Which of these 13 crystals of space group Immm has a formation energy of -0.694 eV/atom, within 0.100 eV/atom? I calculated the formation energy one candidate at a time with PBE in GPAW 26.7.0. The candidates, with their mean atomic mass, which is known already:

```
candidate  mean atomic mass (u)
HfTiV2O8                   38.0
InAgBi2                   160.2
Zr3CN2                     52.3
Ti2NbN3                    38.4
WMo3Si8                    58.0
ZrSi2SnO8                  32.8
CoPt2Si6                   68.6
Mg2CuO3                    26.7
Hf2NbN3                    82.0
Sn3SbAs2                  104.6
Zr2NbN3                    52.9
Ti3GeO8                    28.7
TaNbB4                     52.8
```

Among crystals of space group Immm, a higher mean atomic mass has mostly gone with a higher formation energy in earlier results, so the search uses that as a guide.

1. First candidate: CoPt2Si6. Its formation energy comes out at -0.439 eV/atom.
2. The result is above the target, so the next candidate should have a lower mean atomic mass. WMo3Si8 has 58.0 u and comes out at -0.449 eV/atom.
3. That's too high, so next is a crystal with a lower mean atomic mass: TaNbB4, at 52.8 u. It gives -0.704 eV/atom.

That matches the target of -0.694 eV/atom, and the search is done after three runs.